## Searching crystals of two elements for a target band gap

Which of 10 crystals of two elements has a band gap of 1.12 eV, within 0.20 eV? The band gap is calculated for one candidate at a time. The calculations use r2SCAN+D4 in VASP.

The formation energy of every candidate is known from earlier calculations. Here they are.

```
candidate	formation energy (eV/atom)
LiN3 (R-3m)	-0.256
InSe (zinc blende)	-0.326
LiCl (I4/mmm)	-2.054
Si3N4 (I-43d)	-1.301
BiS2 (Pa-3)	-0.093
GaS (R3m)	-0.819
Sb2Se3 (R-3m)	-0.274
Al3Cu (P4/mmm)	-0.092
AlAs (rock salt)	-0.276
P2O3 (Fd-3m)	-1.658
```

The choice is guided by earlier results. In crystals of two elements, the formation energy and the band gap mostly move in opposite directions. A higher formation energy points to a smaller band gap.

The first candidate is AlAs. Its band gap comes out at 0.00 eV.

Too low. The next candidate needs a lower formation energy. That is InSe, at −0.326 eV/atom. Its result is 0.00 eV.

This lies below the target. A lower formation energy should help. GaS is taken next, with a formation energy of −0.819 eV/atom. The result is 1.97 eV.

The search ends here without a match. The results so far and the guiding rule place the wanted formation energy between −0.819 eV/atom and −0.326 eV/atom. No untried candidate falls in that range. The closest result came from GaS, with 1.97 eV.